Search over biaxial strain in the (10-10) plane for a target band gap of ScAlIn2O6 (R3)

I wanted to know at which biaxial strain in the (10-10) plane the band gap of ScAlIn2O6 (R3) reaches 3.269 eV, within 0.010 eV. I answered this with calculations using r2SCAN in VASP. The answer has to come from runs at -1.2, 0, +1.2 and +2.4 %, as I cannot run at any other setting.

My first run was at +1.2 %, and the result is 3.142 eV. Too low, but from one run alone I could not tell which way to move. A second run at +2.4 % gives 3.038 eV. The linear estimate from the last two runs is about −0.3 %. I used 0 %, the nearest setting available, and it gives 3.226 eV. That was the right direction, but not far enough. The next run, at −1.2 %, gives 3.265 eV. I accepted this value, since it lies within the tolerance, and made no further runs.